Using VASP with PBE, we determined which pressure brings the mean nearest-neighbour distance of InAg5Sn2 (Pmm2) to 2.9753 Å, allowing a deviation of 0.0020 Å. Runs are available at 0, 1, 2 and 4 GPa and at no other settings.

The first run, at 0 GPa, gives 2.9925 Å. Given that pressure usually brings the atoms closer together, and that the value found so far is too high, the search continues at 1 GPa. The result there is 2.9844 Å. A straight line through the last two runs reaches the target at about 2.1 GPa. The nearest available setting is 2 GPa, which gives 2.9760 Å. With the target of 2.9753 Å now matched within the tolerance, the search ends after three runs.